Target: a mean nearest-neighbour distance of 2.720 Å for BiSCl (Pnma), with a tolerance of 0.001 Å. The setting to vary is the biaxial strain in the (001) plane, and the calculations use PBE+D3(BJ) in GPAW 26.7.0. We can only run the calculations at -1.5, 0, +1.5 and +3 %.

The search opens with a run at -1.5 %, which gives 2.736 Å.
The value from the first run, made at the extreme setting, is too high. With only one direction left, we take +1.5 % next. The result is 2.722 Å.
The step helped but was too small. A run further along, at +3 %, gives 2.716 Å.
No setting meets the tolerance. The target 2.720 Å falls between +1.5 % and +3 %, two neighbouring settings, and the closer of the two is +1.5 % at 2.722 Å. Interpolating linearly between them gives about +2.0 %.